## Tuning the band gap of WMoS4 (single layer) by biaxial strain in its plane

Task: find the biaxial strain in its plane at which WMoS4 (single layer) has a band gap of 1.745 eV (tolerance 0.020 eV). Calculations are run with TPSS in VASP. The calculations used structures previously relaxed with PBEsol. Runs are possible only at the following settings: 0, +0.75, +1.5 and +2.25 %.

The first run is made at 0 %. Result: 1.839 eV. +1.5 % was chosen next, because the first run, made at one end of the range, had given a value that was too high and left settings on only one side. It gave 1.565 eV.

By a straight line through the two latest results, the target lies at about +0.51 %. The run at +0.75 %, nearest to it, gives 1.745 eV. This meets the target of 1.745 eV within the tolerance. No further runs were made.